The question here concerns ZrSe2 (CdI2 type): for what strain along [1-100] under uniaxial stress is its volume per atom equal to 24.370 Å³, within 0.040 Å³? I address it with MACE-MPA-0+D3(BJ), as implemented in MACE. Calculations are available only at the following settings: -2, -1, 0, +1 and +2 %.

A first calculation at -2 % yields 24.211 Å³.

It is known that stretching a crystal usually gives it more volume. With the current value too low, this points me towards 0 %, where the result is 24.560 Å³.

On a linear estimate from the last two runs, the target lies at about -1.1 %. The next run was therefore at -1 %, which is as close as the settings allow, and it gives 24.380 Å³.

That is close enough to 24.370 Å³, and the search is complete.